Search log for Be2GeSnAs4 (I-4): which biaxial strain in the (001) plane gives a volume per atom of 20.879 Å³, with a tolerance of 0.040 Å³? Each point is a WC calculation in GPAW. We can run at -1, 0, +1 and +2 %, with nothing in between.

First run at +1 %: 21.105 Å³.

Current result is too high, and stretching a crystal usually gives it more volume. That points to −1 %, which comes out at 20.611 Å³.

A straight line through the last two runs reaches the target near +0.1 %. The nearest available setting is 0 %, which gives 20.861 Å³.

That is within tolerance, so the search stops here.